At what biaxial strain in the (110) plane does the mean nearest-neighbour distance of HfRuPb2O6 (I4/m) reach 2.1317 Å, to within 0.0020 Å? This is answered with a series of CHGNet 0.3.0 calculations in the chgnet package. The permitted settings are fixed at -2.4, -1.2, 0, +1.2 and +2.4 %, and no other values can be requested.

The first run, at 0 %, gives 2.1489 Å. At this point the result is too high. It is known that stretching a crystal usually moves its atoms apart, so the search moves to −2.4 %, obtaining 2.1180 Å.

A straight line through the last two runs reaches the target at about −1.3 %. The nearest available setting is −1.2 %, which gives 2.1319 Å. The result is close enough to 2.1317 Å, and the search stops here after three runs.